Na2ZnSiO4 (Pc): locating the biaxial strain in the (001) plane that yields a chosen band gap

Using r2SCAN in GPAW, runs on Na2ZnSiO4 (Pc) are made at several values of biaxial strain in the (001) plane until the band gap comes to 3.86 eV, within 0.01 eV. No settings other than -2.4, -1.2, 0, +1.2 and +2.4 % could be computed in this series.

The series began at 0 %, with a result of 3.89 eV.

As the value is too high and the direction is not yet known, a second point was calculated at +2.4 %. The result was 3.81 eV.

A straight line through the last two runs reaches the target at about +0.9 %. The nearest available setting, +1.2 %, gave 3.86 eV.

The target is thus met within the tolerance, and the search concludes.